## Matching a wanted density of states near the Fermi level among films with (10-10) faces

Using r2SCAN+rVV10 in the unnamed code, I searched 10 films with (10-10) faces for a density of states near the Fermi level of 1.719 states/eV per atom, within 0.020 states/eV per atom, one calculation at a time.

Before choosing, it helps to look at the mean nearest-neighbour distance of the candidates, which earlier calculations have already supplied. The table below gathers them.

```
candidate        crystal structure    film  mean nearest-neighbour distance (Å)
Ni2Cu7(10-10)                P-31m  11.2 Å                               2.4393
Y(10-10)                       hcp  12.5 Å                               3.4866
NbN(10-10)               NiAs type   7.8 Å                               2.1535
Nb2Al3Cu(10-10)           P6_3/mmc   4.4 Å                               2.5553
AlNi(10-10)                   R-3m   8.7 Å                               2.3760
CoRe3(10-10)              P6_3/mmc   9.2 Å                               2.5882
MgSc2N(10-10)             P6_3/mmc  11.1 Å                               2.3993
MgGa3Ni4(10-10)               R-3m   5.9 Å                               2.3925
CoS(10-10)               NiAs type  14.3 Å                               2.2551
Cu3Ge(10-10)              P6_3/mmc  13.6 Å                               2.5266
```

To pick the next candidate, I leaned on a pattern seen in earlier results for films with (10-10) faces: where the mean nearest-neighbour distance is larger, the density of states near the Fermi level is mostly higher as well.

The search opens with CoRe3(10-10), whose density of states near the Fermi level turns out to be 0.827 states/eV per atom. The value is too low, so the next candidate has a larger mean nearest-neighbour distance: Y(10-10), at 3.4866 Å, giving 1.714 states/eV per atom. That meets the target of 1.719 states/eV per atom, so this crystal is the one.